I wanted to find, among 11 silver-doped crystals, one with a substitution energy of 1.512 eV give or take 0.080 eV. Each candidate was calculated in turn with r2SCAN in the unnamed code. For each candidate, the distance to the site's neighbours is known from earlier calculations and is shown below.

| candidate | crystal structure | defect | mean distance to neighbours (Å) |
|---|---|---|---|
| FeNiSb | R3m | Ag-doped, cell of 24 atoms | 2.68 |
| GaNiPdAs | Pmn2_1 | Ag-doped, cell of 32 atoms | 2.73 |
| AlCuSiSe4 | Ama2 | Ag-doped, cell of 42 atoms | 2.59 |
| SnO2 | Pbcn | Ag-doped, cell of 24 atoms | 2.09 |
| MgPd2Pt5 | I4/mmm | Ag-doped, cell of 32 atoms | 2.81 |
| MgGeP2 | I-42d | Ag-doped, cell of 40 atoms | 2.50 |
| AlPt | P2_13 | Ag-doped, cell of 32 atoms | 2.69 |
| Mg4Pd3 | R-3 | Ag-doped, cell of 28 atoms | 2.99 |
| Zn7CdS8 | P3m1 | Ag-doped, cell of 64 atoms | 2.47 |
| MgZnTe2 | R3m | Ag-doped, cell of 32 atoms | 2.77 |
| InPd | CsCl type | Ag-doped, cell of 32 atoms | 2.89 |

For silver-doped crystals, earlier results show that those with a larger distance to the site's neighbours mostly have a lower substitution energy, so I used that to guide the choice.

The first run, on Ag-doped SnO2, gives 7.184 eV.

With the value too high, the next candidate is Ag-doped MgPd2Pt5, with a larger distance to the site's neighbours (2.81 Å). It yields 0.182 eV.

Fitting a straight line to the last two results, the target should be at a distance to the site's neighbours of roughly 2.67 Å. The closest remaining candidate is Ag-doped FeNiSb (2.68 Å), which gives 1.842 eV.

This is too high, so a crystal with a larger distance to the site's neighbours is next: Ag-doped AlPt, with 2.69 Å. It gives 1.778 eV.

Since the value is too high, the next choice is Ag-doped GaNiPdAs, whose distance to the site's neighbours is larger at 2.73 Å. The result is 1.539 eV.

So this crystal is the answer, after five runs.